Here is how I found the biaxial strain in the (110) plane at which Rb3Ca2Cl7 (I4/mmm) has a mean nearest-neighbour distance of 2.8163 Å, to within 0.0030 Å. All runs were done with PBEsol in VASP. The settings open to us are -2, -1, 0, +1 and +2 %, and no other values can be run.

My starting point was 0 %, and the result there was 2.8321 Å. Since the value was too high and stretching a crystal usually moves its atoms apart, the sensible next step was -2 %. It gave 2.8039 Å. On a straight line through the previous two points the target falls at about -1.1 %. Taking the nearest setting, -1 %, gave 2.8178 Å. Since this lies within the tolerance, the search was complete after three runs.